Value of pressure giving a required lattice parameter c for ZrWSi2 (Pmmm)

Runs with PBEsol in SIESTA 5.4.2 determine at which pressure the lattice parameter c of ZrWSi2 (Pmmm) comes to 4.564 Å, within 0.006 Å. No settings other than 0, 3, 6 and 9 GPa are available for runs.

The search starts at 9 GPa, with a result of 4.489 Å. So far the result is too low, and because pressure usually shortens the lattice parameters, the search moves to 6 GPa: 4.524 Å.

By a straight line through the last two runs, the target lies near 2.6 GPa. At 3 GPa, the nearest available setting, the result is 4.562 Å. This meets the target within the tolerance. The search ends after three runs.

For reference, the complete sequence of runs is tabulated below.

| pressure (GPa) | c (Å) |
|---|---|
| 9 | 4.489 |
| 6 | 4.524 |
| 3 | 4.562 |